# Pressure needed for a target lattice parameter a of Ge2PbC (P3m1)

This search varies the pressure for Ge2PbC (P3m1). The target lattice parameter a is 3.194 Å, within 0.001 Å. Each run is a calculation with LDA in GPAW 26.7.0. The available settings are 0, 0.5, 1, 1.5 and 2 GPa. No other setting can be run.

The search starts at 2 GPa. The result is 3.184 Å.
The value is too low. We know that pressure usually shortens the lattice parameters. So we move to 1 GPa. The result is 3.193 Å.
The target 3.194 Å is met within the tolerance. The search ends here.